# Looking for the share of N replaced by C that gives Al3InN4 (Pm) the wanted distance to the site's neighbours

At which share of N replaced by C does the distance to the site's neighbours of Al3InN4 (Pm) come to 1.980 Å, give or take 0.003 Å? We answer this with SevenNet-l3i5 runs in SevenNet 0.13.0. The available settings are limited to 0, 6.25, 12.5 and 25 %, and the answer must be sought among these.

Starting point 6.25 %, result 1.990 Å.

Too high so far. To see which direction helps, a second run at 25 %: 2.035 Å.

From a straight line through the two latest results, the target should be near 2.1 %. At 0 %, the closest option, the result is 1.978 Å.

Close enough to 1.980 Å, so we're done.